Matching a wanted mean nearest-neighbour distance among crystals that contain oxygen

Can one of 14 crystals that contain oxygen reach a mean nearest-neighbour distance of 1.94 Å? A match within 0.02 Å counts. We test candidates one after another with PBE+U, run in Quantum ESPRESSO 7.5.

One property is known from the start: the mean atomic mass. The table lists it for every candidate.

| candidate | structure | mean atomic mass (u) |
|---|---|---|
| Ba2TiSnO6 | Fm-3m | 53.7 |
| MgTi2PbO6 | I4mm | 42.3 |
| LaCuSO | P4/nmm | 62.6 |
| HfGeO4 | P2/c | 52.5 |
| SrTi2PbO6 | I4mm | 48.7 |
| SrTi2PbO6 | Fm-3m | 48.7 |
| ZrTiPb2O6 | Pmm2 | 64.9 |
| PbTiO3 | cubic perovskite | 60.6 |
| MgZnRh4O8 | F-43m | 45.0 |
| BaTiO3 | Amm2 | 46.6 |
| PbTiO3 | P4mm | 60.6 |
| TiSiO4 | F-43m | 23.3 |
| BaSrHfTiO6 | F-43m | 54.7 |
| HfTiSiGeO8 | I-4m2 | 37.9 |

Among crystals that contain oxygen, a higher mean atomic mass mostly goes with a larger mean nearest-neighbour distance, according to earlier results. The search uses this to pick the next candidate. The search begins with Ba2TiSnO6. The calculation gives 2.20 Å. The result is above the target. We turn to a crystal with a lower mean atomic mass: HfTiSiGeO8, at 37.9 u. Its result is 1.76 Å. Draw a straight line through the last two points. It reaches the target at a mean atomic mass of roughly 44.4 u. MgZnRh4O8, at 45.0 u, is the closest match left. It gives 2.04 Å. A linear estimate points to a mean atomic mass near 42.5 u. The nearest remaining candidate is MgTi2PbO6, with 42.3 u. Its result is 1.94 Å. The result is within the tolerance of the target value. This crystal is the answer.